Search over biaxial strain in the (001) plane for a chosen in-plane stress of WMoSb2P2 (Cm)

The question is which biaxial strain in the (001) plane brings the in-plane stress of WMoSb2P2 (Cm) to 2.815 GPa, within 0.700 GPa. Each run uses PBEsol in CP2K. Runs can be made at -2.4, -1.2, +1.2 and +2.4 % and at no other settings.

Run one: -1.2 %, with -3.454 GPa. It is known that more stretching needs more tensile stress. With the current value too low, the next setting is +2.4 %, giving 6.118 GPa. On a straight line through the last two points, the target lies at about +1.2 %. A run at the nearest setting, +1.2 %, gives 3.203 GPa. That meets the target of 2.815 GPa within tolerance. The search stops here, after three runs.

All runs, in the order made:

| strain (%) | in-plane stress (GPa) |
|---|---|
| -1.2 | -3.454 |
| 2.4 | 6.118 |
| 1.2 | 3.203 |